### On the isotropic strain at which ZnF2 (rutile) attains a set pressure

The isotropic strain is to be found at which ZnF2 (rutile) has a pressure of -8.0 GPa, within 0.3 GPa. Calculations are done with PBEsol in the unnamed plane-wave code. Runs can be performed at the following settings only: +0.6, +1.2, +1.8, +2.4 and +3 %.

At +2.4 %, the first result is -6.7 GPa.

The value so far is too high. Since compressing the lattice raises the pressure, +3 % was run next. It gave -8.0 GPa. The target of -8.0 GPa is met within the tolerance. The search is complete after two runs.